I searched for the biaxial strain in the (111) plane that gives SiC (zinc blende) a strain normal to the plane of 0.19 %, accepting a deviation of 0.04 %. All runs used r2SCAN with GPAW. No settings other than -2, -1, +1 and +2 % can be used for the runs.

At −2 %, the calculation gives 0.39 %. At this point the result is too high. It is known that a crystal that is stretched in a plane usually gets thinner across it, so the search moves to +1 %. This gives −0.19 %. A straight line through the last two runs reaches the target at about −1.0 %. The nearest available setting is −1 %, which gave 0.19 %. The result is within the tolerance, which ends the search after three runs.